The task is to find the share of Hf replaced by Zr at which HfSe3 (P2_1/m) has a lattice parameter a of 5.400 Å, within 0.002 Å. For this, calculations are made with HSE06+D3 in VASP 6.6.1. Calculations can be run only at the following settings: 0, 25, 50, 75 and 100 %.

A value of 5.377 Å is found in the first run, which is made at 25 %. The result is too low, but with only one run it is not known which way the setting should be changed. A second run is therefore made at 0 %, and 5.367 Å is obtained. A linear estimate from the last two runs puts the target at about 83 %. Since the nearest setting that can be used is 75 %, the next run is made there. It gives 5.393 Å. From the last two runs, a straight line gives about 95 % for the target. The closest available setting, 100 %, is chosen, and 5.401 Å is found. This is within the tolerance, so the search is complete.